# Finding the pressure at which Zr2Ti4NbN7 (R-3m) has a desired lattice parameter c

To establish the pressure at which the lattice parameter c of Zr2Ti4NbN7 (R-3m) equaled 52.62 Å to within 0.04 Å, a series of PET-MAD-S 1.6 calculations was run in UPET. Only the settings 0, 3, 6 and 12 GPa were available for the calculations.

The first run, at 0 GPa, gave 53.33 Å.
It is known that pressure usually shortens the lattice parameters. As the current value was too high, 6 GPa was tried next and yielded 52.95 Å.
A straight line through the last two runs reached the target at about 11.2 GPa. The nearest available setting, 12 GPa, gave 52.60 Å.
This met the target of 52.62 Å within the tolerance, completing the search after three runs.

For reference, the complete set of runs is tabulated below in the order of execution.

| pressure (GPa) | c (Å) |
|---|---|
| 0 | 53.33 |
| 6 | 52.95 |
| 12 | 52.60 |